This entry tracks the search for the share of Sb replaced by As that brings the volume per atom of MnSb (NiAs type) to 18.192 Å³, within 0.200 Å³, using PET-OMat-S calculations in UPET. We only have calculations at 0, 25, 50, 75 and 100 %, so those are the settings to choose from.

We start at 0 %, which gives 20.138 Å³. An extreme setting was tried first. The value there is too high. Only one direction is left open. Setting 50 % is run next. It yields 18.102 Å³. That counts as a match for the target, and the search ends here after two runs. By interpolation between runs, the setting for exactly 18.192 Å³ is about 47.8 %.